For TiB2 (P6/mmm), the pressure is to be found at which the lattice parameter c equals 3.166 Å within 0.004 Å. To this end, a series of calculations is performed in VASP with PBE. Runs were possible at 0, 4, 8, 12 and 16 GPa only, and the discussion below is confined to these settings.

Beginning at 0 GPa, the first run returns 3.225 Å.

At 4 GPa, the calculation gives 3.204 Å. This setting was selected because the preceding value was too high and because pressure usually shortens the lattice parameters.

A linear estimate based on the last two runs places the target near 11.2 GPa. The closest setting that can be used is 12 GPa, and there the result is 3.165 Å.

The result agrees with the target of 3.166 Å to within the tolerance, so no further runs are required.